Here the question is which of 11 crystals that contain indium gives a minimum direct gap of 0.878 eV. A deviation of 0.040 eV is allowed. The minimum direct gap is calculated candidate by candidate, using r2SCAN in GPAW 26.7.0.

We start from known values. Earlier calculations give the volume per atom of all candidates, listed here.

```
candidate	volume per atom (Å³)
InTlSeS (R3m)	25.604
Ga7InP8 (P3m1)	21.161
KInTeS (Pmm2)	36.627
AlGaIn2As4 (Pmm2)	25.512
InTlS2 (R-3m)	24.136
ZnIn2Se4 (spinel)	24.799
GaInCu2O4 (P-3m1)	12.327
BaIn2P2 (P6_3/mmc)	28.149
K3InF6 (Fm-3m)	18.507
InBP2 (P-4m2)	17.852
AlIn2As2P (I-4m2)	25.565
```

The choice is guided by earlier results. In crystals that contain indium, the volume per atom and the minimum direct gap mostly move in opposite directions. A larger volume per atom points to a smaller minimum direct gap. Start with AlGaIn2As4. The calculation gives 0.750 eV. That is too low. So the next crystal should have a smaller volume per atom. The choice is ZnIn2Se4, with a volume per atom of 24.799 Å³. It gives 0.880 eV. This is the crystal we were looking for.